This page records a search among 8 crystals that contain strontium for a formation energy of -2.058 eV/atom, within 0.070 eV/atom. Each candidate is calculated in turn with PBE in VASP 6.6.1.

For reference, volume per atom is listed below for all candidates, taken from calculations made earlier.

| candidate | volume per atom (Å³) |
|---|---|
| SrLiB3S6 (Cc) | 21.8 |
| SrAu5 (P6/mmm) | 21.9 |
| Sr6BiAsN2 (Fm-3m) | 28.0 |
| SrPdPt (P-4m2) | 20.6 |
| NaSrLaTeO6 (F-43m) | 13.6 |
| BaSr7Zn4S12 (Pm) | 24.5 |
| Sr2Zr2Bi3Cl3 (Amm2) | 33.3 |
| Cs5SrCaP3 (I-4m2) | 39.2 |

For crystals that contain strontium, earlier results indicate that the formation energy is mostly higher when the volume per atom is larger. This trend was applied when selecting candidates.

Cs5SrCaP3 is calculated first, and its formation energy comes out as -0.431 eV/atom. Too high a value is found, so the search moves to a smaller volume per atom. For SrPdPt, with 20.6 Å³, -0.738 eV/atom is obtained. Since the value is too high, a smaller volume per atom is looked for. NaSrLaTeO6 (13.6 Å³) is chosen and gives -2.178 eV/atom. Search outcome: no match. According to the guiding rule and the values computed so far, the wanted crystal should have a volume per atom in the range 13.6 Å³ to 20.6 Å³. No candidate left untested falls within this range. The closest value, -2.178 eV/atom, was given by NaSrLaTeO6.